Aim: find the strain along [010] under uniaxial stress at which Al2Ru (Fddd) has a density of 6.192 g/cm³, within 0.010 g/cm³. Calculations with PBEsol in the unnamed plane-wave code. Runs can be set up at 0, +1.2, +2.4 and +3.6 %. Intermediate settings are not possible.

Starting at +1.2 %, the result is 6.214 g/cm³. Value too high at this point. Because stretching a crystal usually lowers its density, the correction points toward +2.4 %. Run at +2.4 %: 6.165 g/cm³. Between +1.2 % and +2.4 % there is no further setting, and the target 6.192 g/cm³ lies between their results without either being within tolerance. Nearest result: 6.214 g/cm³, from +1.2 %. Estimated crossing by straight line: about +1.7 %.